This entry identifies which of 15 crystals of 5 elements has a Debye temperature of 183.29 K, within 20.00 K. It calculates the Debye temperature for one candidate at a time with PET-OMat-S in UPET 0.3.1.

Each candidate comes with a known mean atomic mass, given below.

```
candidate	structure	mean atomic mass (u)
AlGaIn3As4P	Cm	77.18
Ni2PtRuSi2Ge2	Pm	76.87
Al3In5Sb6AsP	Pm	93.22
Al3Ga3Bi2SbAs3	Cm	87.88
Al5Ga2InAs2P6	P1	45.30
HfMn3Fe3SiGe5	P2	69.39
V3MnFe4Co4Si4	P-43m	48.70
Mg7Zn2CdSe4S6	P1	46.08
CaMgGaAgSe4	I-4	69.73
Mg4Hg2Te4SeS	C2	93.32
Al5Ga2InAs6P2	Pm	56.29
TaNbV2CN3	P4mm	53.72
SrLiAlIn2P4	P-42m	52.79
YSc8AlGa2N12	C2/m	32.63
SrCaTaAlO6	F-43m	43.16
```

Among crystals of 5 elements, a higher mean atomic mass mostly goes with a lower Debye temperature, according to earlier results. The search uses this to choose candidates. A calculation for Ni2PtRuSi2Ge2, the first candidate, gives a Debye temperature of 344.12 K. Since the value lies above the target, the search picks Mg4Hg2Te4SeS, whose mean atomic mass of 93.32 u is higher. It gives 175.95 K. This crystal meets the target of 183.29 K, so no further candidate follows.